We searched for the strain along [010] under uniaxial stress that brought the transverse strain of FeCo3Ni3Pt (Pmm2) to −0.3 %, within 0.1 %, using PBEsol calculations in VASP. Runs could be carried out only at -2.4, -1.2, +1.2 and +2.4 %.

A first run was made at −2.4 %. It gave 0.7 %. The value at that point was too high. Since a crystal that is stretched in one direction usually shrinks across it, the next run used −1.2 %, which gave 0.3 %. The last two runs, joined by a straight line, pointed to about +0.6 %. The next run was therefore made at +1.2 %, the nearest available setting, and gave −0.3 %. This was close enough to the target, and we stopped the search at that point.